Finding the thickness of a hydrogen-capped film with (111) faces that gives Ge (diamond) a chosen minimum direct gap

The aim is to find the thickness of a hydrogen-capped film with (111) faces at which Ge (diamond) has a minimum direct gap of 0.61 eV, within 0.01 eV. The runs were made with r2SCAN in GPAW 26.7.0. Before these calculations, the structures were relaxed with PBEsol. Only the settings 9.8, 13.1, 16.4 and 19.7 Å are available for runs.

At 19.7 Å, the first run yields 0.57 eV. A result below the target from the first run, made at an extreme setting, leaves only one side of the range to explore. The search therefore moves to 13.1 Å, where the value is 0.68 eV.

Since the results at 13.1 Å and 19.7 Å are on opposite sides of the target, a run at 16.4 Å, which lies in between, follows. It gives 0.61 eV. The result lies within the tolerance, and the search stops here.